### A target formation energy among crystals of space group Immm that contain germanium

Calculations with PBEsol in the unnamed plane-wave code are made, candidate by candidate, to find which of 10 crystals of space group Immm that contain germanium reaches a formation energy of -0.6317 eV/atom within 0.0900 eV/atom.

Listed below is the volume per atom of every candidate, as known from earlier calculations.

| candidate | volume per atom (Å³) |
|---|---|
| GeSn3O8 | 11.486 |
| Mn3Fe6SiGe2 | 10.875 |
| HfGe3O8 | 10.261 |
| Zr4GeO10 | 10.513 |
| Y2Ni2Ge | 17.683 |
| Ge3Se2S | 20.668 |
| SiGe2SnO8 | 9.730 |
| Ti2GeSnO8 | 10.580 |
| ZrTiGe2O8 | 10.527 |
| Ge3SnO8 | 10.123 |

The choice is guided by earlier results for crystals of space group Immm that contain germanium, in which a larger volume per atom mostly came with a higher formation energy. Calculation of the first candidate, ZrTiGe2O8, yields -2.4667 eV/atom. A larger volume per atom is sought because the last value is too low. The candidate Y2Ni2Ge (17.683 Å³) is taken and gives -0.6608 eV/atom. The target of -0.6317 eV/atom is met, so this is the crystal that was looked for.